Search among crystals of three elements for a given volume per atom

The question is which of 13 crystals of three elements has a volume per atom of 16.06 Å³, within 0.80 Å³. The volume per atom is calculated with LDA in SIESTA 5.4.2, one candidate after the other. Known mean atomic mass of each candidate:

| candidate | structure | mean atomic mass (u) |
|---|---|---|
| Hf4CN3 | Cmmm | 96.00 |
| Zn5Te4Se | R3m | 91.63 |
| In2SbAs | P3m1 | 106.58 |
| Al2InSb3 | I-4m2 | 89.01 |
| Ni3PdGe4 | Pm | 71.63 |
| WPbSe4 | P2/m | 117.82 |
| ZnHgS2 | Cm | 82.52 |
| SiPN3 | Amm2 | 20.22 |
| LiAgGe | P6_3/mmc | 62.48 |
| TiNbB2 | P4/mmm | 40.60 |
| Al5AuW2 | P4/mmm | 87.44 |
| Mg2SeS | Cm | 39.91 |
| B2SbN3 | Fmm2 | 30.90 |

For crystals of three elements, earlier results link the two properties. Those with a higher mean atomic mass mostly have a larger volume per atom. The next candidate is chosen on this basis.

1. Candidate 1 is In2SbAs, with a result of 30.87 Å³.
2. This is too high. So a crystal with a lower mean atomic mass is next: TiNbB2, with 40.60 u. It gives 11.45 Å³.
3. The last two results give a linear estimate: a mean atomic mass of about 56.26 u. Of the candidates left, LiAgGe is closest, at 62.48 u. It gives 16.00 Å³.

This crystal meets the target of 16.06 Å³. The search ends here.